Screening crystals of space group Pm-3m for a given elastic constant C11

The aim here is to find, among 8 crystals of space group Pm-3m, one with an elastic constant C11 of 138 GPa to within 20 GPa. Each candidate is calculated in turn using PET-OMAD-S in UPET.

From earlier calculations, we have the following values of mean nearest-neighbour distance for the candidates.

| candidate | mean nearest-neighbour distance (Å) |
|---|---|
| Ca3SnS | 2.84 |
| Ca3SiS | 2.80 |
| HfTa3CN3 | 2.21 |
| La3AlN | 2.74 |
| Ca3GeS | 2.81 |
| HfNb3N4 | 2.20 |
| NbV3C4 | 2.11 |
| ZrV3C4 | 2.14 |

Among crystals of space group Pm-3m, earlier results indicate that the mean nearest-neighbour distance and the elastic constant C11 tend to move in opposite directions. This is used to guide the choice.

We begin with NbV3C4, whose elastic constant C11 comes out as 596 GPa. That is too high, so we turn to a crystal with a larger mean nearest-neighbour distance: La3AlN, whose mean nearest-neighbour distance is 2.74 Å. It gives 128 GPa. This crystal fits the target of 138 GPa, which ends the search.